**Mean nearest-neighbour distance of ZnBeSe2 (R3m) as a function of biaxial strain in the (0001) plane**

The biaxial strain in the (0001) plane is sought at which the mean nearest-neighbour distance of ZnBeSe2 (R3m) comes to 2.2835 Å, to within 0.0005 Å. Runs use PBEsol with Quantum ESPRESSO 7.5. The entries for this crystal cover 0, +0.5, +1 and +1.5 % and no other settings.

A first calculation at +1.5 % yields 2.2872 Å. So far the value is too high. It is known that stretching a crystal usually moves its atoms apart. Accordingly +0.5 % is tried next and yields 2.2799 Å. Drawing a straight line through the last two runs puts the target near +0.99 %. The closest available setting is +1 %, which gives 2.2836 Å. The result lies within the tolerance, and the search stops here.